At what strain along [110] under uniaxial stress does the minimum direct gap of BaF2 (fluorite) reach 6.742 eV, within 0.006 eV? Calculations with PBEsol in Quantum ESPRESSO answer this. Calculations can be run at -1.5, 0, +1.5 and +3 % and at no other settings.

The first calculation is done at 0 %. It gives 6.845 eV.

This is too high. One run does not show which way to go, so a second run is made at -1.5 %. It gives 6.854 eV.

The last change took the value further from the target. The next setting is +1.5 %, in the other direction. It gives 6.796 eV.

The next setting comes from a straight line through the last two runs, which gives about +4.3 %. The nearest available choice is +3 %. The run there gives 6.742 eV.

The result meets the target within the tolerance. No further runs are needed.